Sought is the biaxial strain in the (111) plane at which C (diamond) has a density of 3.636 g/cm³, within 0.020 g/cm³. Calculations with PBEsol in VASP are used. Results can be obtained at -2.4, -1.2, 0, +1.2 and +2.4 % and at no intermediate or additional settings.

The calculation at 0 % yields 3.546 g/cm³. It is known that stretching a crystal usually lowers its density. With the current value too low, -1.2 % was therefore chosen next, and 3.628 g/cm³ was obtained. The target of 3.636 g/cm³ is thus met within the tolerance, and the search is concluded after two runs.